## Choosing the pressure that gives Be (hcp) a target change in volume per atom

The aim is to find the pressure at which the change in volume per atom of Be (hcp) reaches −10.12 % within 0.40 %. Each run uses PBEsol in GPAW. Only the settings 4, 8, 12 and 16 GPa are available for calculation.

A first calculation at 8 GPa gives −5.72 %.
The value is too high. The direction is not yet known, so a further run is made at 16 GPa. It yields −10.28 %.
This is within the tolerance. The search is complete.
An interpolation between the runs gives about 15.72 GPa for exactly −10.12 %.